Calculations with PBEsol in VASP were used to find the strain along [100] under uniaxial stress at which the transverse strain of MnInO3 (Cm) came to 0.382 %, to within 0.080 %. Runs were available for -2.4, -1.2, +1.2 and +2.4 %, and only for these.

The search began at -2.4 %, which gave 0.829 %.

The result up to this point was too high, and a crystal that is stretched in one direction usually shrinks across it. The search accordingly moved to +1.2 %, where the value was -0.411 %.

The straight line through the last two points crossed the target at about -1.1 %. At -1.2 %, the nearest setting, the result was 0.413 %.

This was within the tolerance, and the search ended after three runs.